Here I look among 10 crystals of space group Cm that contain nitrogen for one with a band gap of 1.12 eV within 0.10 eV, calculating each candidate in turn with PBEsol+D3 in GPAW 26.7.0. All structures were first relaxed with PBEsol, and I used them as they were. I use the known mean atomic mass of the candidates, given in the following table.

\begin{tabular}{lr}
\hline
candidate & mean atomic mass (u) \\
\hline
AlGa5N6 & 38 \\
AlGa5P3N3 & 43 \\
Al2GaIn3N6 & 46 \\
AlGa5PN5 & 40 \\
Al7InN8 & 26 \\
Al2GaInN4 & 37 \\
Al2GaN3 & 28 \\
AlGa5P5N & 45 \\
AlIn5N6 & 57 \\
Al7GaN8 & 23 \\
\hline
\end{tabular}

In earlier results for crystals of space group Cm that contain nitrogen, the band gap is mostly smaller when the mean atomic mass is higher. This tells me which candidate to try. My first choice is AlIn5N6, which gives 0.15 eV. To bring the value up I need a lower mean atomic mass, so I calculate Al2GaIn3N6 (46 u) and find 1.14 eV. This crystal is the answer, and I need no further candidates.